Using GPAW with revPBE, the workflow calculates the band gap of 15 crystals of space group Pm one by one until it finds a value of 3.470 eV, within 0.200 eV. The structures used here were relaxed beforehand with PBEsol, a separate method from the one used for the properties. For all candidates the mean atomic mass is known in advance, as the following table shows.

| candidate | mean atomic mass (u) |
|---|---|
| TaNb2VC2N2 | 58.72 |
| TaNbO5 | 50.55 |
| ScAl2GaO6 | 26.46 |
| BaCaZr2O6 | 45.59 |
| VMnBi2Br2 | 113.94 |
| Ga5Sb2AsP2 | 72.90 |
| Pd3Pt2IrSi3 | 109.54 |
| Al6Sb2AsP3 | 47.77 |
| Sr2SeSO6 | 38.23 |
| Ba2C2S2IN2Cl | 55.32 |
| Fe6CoNiB8 | 33.70 |
| Ge2SiN4 | 32.77 |
| ZrNi3Si3Ge | 53.02 |
| Ni2PdIrSi4 | 66.05 |
| Ga10SbAs2P7 | 59.28 |

In earlier results for crystals of space group Pm, crystals whose mean atomic mass is higher mostly have a band gap that is smaller, which serves as a guide for the selection.

Beginning with Ge2SiN4, the workflow obtains a band gap of 2.965 eV. Since the result lies below the target, a crystal with a lower mean atomic mass is taken next: ScAl2GaO6, at 26.46 u, which gives 3.564 eV. The result matches the target of 3.470 eV within the tolerance, so the search stops with this crystal.